### Screening crystals of three elements by minimum direct gap

We have 13 crystals of three elements and want one whose minimum direct gap is 2.422 eV, give or take 0.100 eV. We calculate the minimum direct gap for one candidate after another with r2SCAN0 in VASP. We don't relax the structures in these runs. That step uses PBE, a different method, and happens first.

Here is the mean atomic mass for all the candidates, known before we begin:

| candidate | structure | mean atomic mass (u) |
|---|---|---|
| Ga2SbP | P-4m2 | 73.0 |
| PdPbF4 | I4/mcm | 64.9 |
| Zr3HfS8 | Pmm2 | 59.1 |
| MgSiN2 | P3m1 | 20.1 |
| GaIn2N3 | P3m1 | 56.9 |
| GeSiC2 | P-4m2 | 31.2 |
| YAlN2 | P-6m2 | 36.0 |
| ZnSiN2 | P3m1 | 30.4 |
| Al2B3Sb5 | I-4m2 | 69.5 |
| Cd5Te3Se2 | Cm | 110.3 |
| Sc2AlN3 | I4/mmm | 26.5 |
| ZnCdTe2 | P3m1 | 108.2 |
| Na2NiO2 | Cmc2_1 | 27.3 |

Among crystals of three elements, a higher mean atomic mass mostly goes with a smaller minimum direct gap, judging by earlier results. That guides our choice here.

First up is Zr3HfS8. It comes out at 2.709 eV. The result is above the target, so we go for a higher mean atomic mass. With PdPbF4, at 64.9 u, we get 4.318 eV. With PdPbF4, we move further from the target instead of closer. So mean atomic mass doesn't decide everything, and we go on. Since we're above the target, we try Cd5Te3Se2, with its higher mean atomic mass of 110.3 u. It gives 2.134 eV. If we draw a straight line through the last two points, the target sits near a mean atomic mass of 104.3 u. The closest remaining candidate is ZnCdTe2, at 108.2 u, and it gives 2.489 eV. So this is the crystal we are looking for, and we stop after four runs.